This search looks for the biaxial strain in the (0001) plane at which the volume per atom of NaCoO2 (R-3m) comes to 9.45 Å³, within 0.02 Å³. Each run uses PBEsol in VASP. Only the values -2, -1, 0, +1 and +2 % can be sampled in the calculations.

The search begins at 0 %, which gives 9.27 Å³. The last value was too low. It is known that stretching a crystal usually gives it more volume. This points to +1 % as the next setting. The run gave 9.40 Å³. The last step went the right way but not far enough. The next run is at +2 %, further on, and gives 9.52 Å³. The search stops here with no result within the tolerance. The neighbouring settings +1 % and +2 % bracket the target of 9.45 Å³. The closer one is +1 %, at 9.40 Å³. A linear estimate between them puts the target at about +1.4 %.